Finding the biaxial strain in the (001) plane that gives BaSr2Ti3O9 (Cmmm) a chosen density

Using PBEsol in GPAW, we look for the biaxial strain in the (001) plane that brings the density of BaSr2Ti3O9 (Cmmm) to 5.57 g/cm³, within 0.01 g/cm³. Any answer must be taken from the settings that can actually be run, which are -1, 0, +1 and +2 %.

The first run, at 0 %, gives 5.49 g/cm³.

The value so far is too low. Since stretching a crystal usually lowers its density, the next run moves to -1 %, which gives 5.56 g/cm³.

This meets the target of 5.57 g/cm³ within the tolerance, so no further runs are needed.